Find, with PBEsol in VASP 6.6.1, the pressure that gives TlSnF3 (cubic perovskite) a density of 6.65 g/cm³ within 0.04 g/cm³. Runs can be made at 0, 1.5, 3 and 4.5 GPa only.

A first run at 0 GPa yields 6.35 g/cm³. Because pressure raises the density, a value that is too low calls for 3 GPa. Result: 6.72 g/cm³. The results at 0 GPa and 3 GPa bracket the target, so 1.5 GPa is tried next: 6.54 g/cm³. The search ends without a match. The results for 1.5 GPa and 3 GPa enclose 6.65 g/cm³, yet both miss the tolerance, 3 GPa being closer with 6.72 g/cm³. A straight line gives about 2.4 GPa.